**Films with (11-20) faces that contain tellurium: screening by electron affinity**

For 9 films with (11-20) faces that contain tellurium, the electron affinity is not yet known. The crystal that reaches 3.13 eV, within 0.03 eV, is located by calculating the candidates successively with WC in SIESTA. These calculations start from structures that had been relaxed with PBEsol.

For each of the candidates, the band gap is already known from previous calculations and is shown below.

| candidate | crystal structure | film | band gap (eV) |
|---|---|---|---|
| ZnCd2Te2Se(11-20) | P3m1 | 4.4 Å | 2.3 |
| MgCd4Te2Se3(11-20) | R3m | 8.8 Å | 1.7 |
| CdSnTe2(11-20) | R-3m | 4.4 Å | 0.8 |
| Al2TeC(11-20) | R3m | 7.2 Å | 0.8 |
| CdHgTeS(11-20) | P3m1 | 4.4 Å | 2.3 |
| In2TeC(11-20) | R3m | 5.9 Å | 0.3 |
| SnPb4TeSe4(11-20) | R3m | 4.3 Å | 1.4 |
| MgCdTe2(11-20) | P3m1 | 6.9 Å | 2.4 |
| GeSn2Te2Se(11-20) | P3m1 | 4.3 Å | 0.9 |

Among films with (11-20) faces that contain tellurium, a larger band gap has generally gone together with a smaller electron affinity in earlier results, and the search makes use of this.

1. For In2TeC(11-20), the first candidate, the calculation yields 4.20 eV.
2. Since the value is too high, ZnCd2Te2Se(11-20) is calculated next, its band gap (2.3 eV) being larger. The result is 3.17 eV.
3. According to a linear estimate, a band gap of approximately 2.4 eV should meet the target. The nearest of the remaining crystals is MgCdTe2(11-20), whose band gap is 2.4 eV, and the calculation gives 3.14 eV.

The search thus ends with this crystal, whose value matches the target of 3.13 eV within the tolerance.